A target minimum direct gap for SnO2 (rutile): search over the biaxial strain in the (100) plane

The task is set for SnO2 (rutile). At which biaxial strain in the (100) plane does its minimum direct gap come to 2.056 eV, within 0.050 eV? Calculations with r2SCAN in the unnamed code are used to answer this. Available settings: -3, -1.5, 0, +1.5 and +3 %. No other settings can be run.

The starting point is 0 %. There, 1.768 eV is found. This result is too low. To find the direction, a second run is needed. At +3 %, it gives 1.431 eV. The last two runs are joined by a straight line. It meets the target at about −2.6 %. At −3 %, the nearest setting, 2.189 eV is found. The target is placed at about −1.9 % by a straight line through the last two runs. The run at −1.5 %, the nearest setting, gives 1.957 eV. The target of 2.056 eV is bracketed by −3 % and −1.5 %. These settings are neighbours, so nothing lies between them. Neither result is within the tolerance. −1.5 % gives the closest value, 1.957 eV. The estimate from a straight line between the two is about −2.1 %.

All runs described above are listed below in the order in which they were made.

```
strain (%)  minimum direct gap (eV)
0                             1.768
3                             1.431
−3                            2.189
−1.5                          1.957
```